Which of 13 crystals that contain gallium has an effective electron mass of 0.042 mₑ, within 0.010 mₑ? We calculate the effective electron mass for one candidate at a time with HSE06 in the unnamed code. A relaxation with r2SCAN precedes these calculations and supplies the crystal structures. For each candidate, earlier calculations supply the band gap, shown in the table that follows.

```
candidate	band gap (eV)
GaAgO2 (P3m1)	1.96
AlGa2In2As5 (I-4m2)	1.09
LiGaSnS4 (I-4)	3.37
GaB2P3 (P3m1)	0.77
AlGa2InSb4 (P3m1)	0.59
GaAuSnS4 (I-4)	1.88
GaIn4As2P3 (Imm2)	0.96
AlGaSbP (P3m1)	0.88
AlGa2In2N5 (I-4m2)	1.97
GaIn5SbP5 (Pmm2)	0.75
GaPSe2S2 (C2)	2.81
GaIn4Sb2P3 (Imm2)	0.42
AlGa2In2Sb5 (I-4m2)	0.72
```

For crystals that contain gallium, earlier results indicate that the band gap and the effective electron mass mostly rise together. The search therefore picks candidates by their band gap.

First, we calculate GaPSe2S2 and obtain 0.760 mₑ. The result lies above the target. We move to a smaller band gap and take GaIn4Sb2P3 (0.42 eV), which yields 0.046 mₑ. After two runs, GaIn4Sb2P3 reaches 0.046 mₑ and so meets the target of 0.042 mₑ.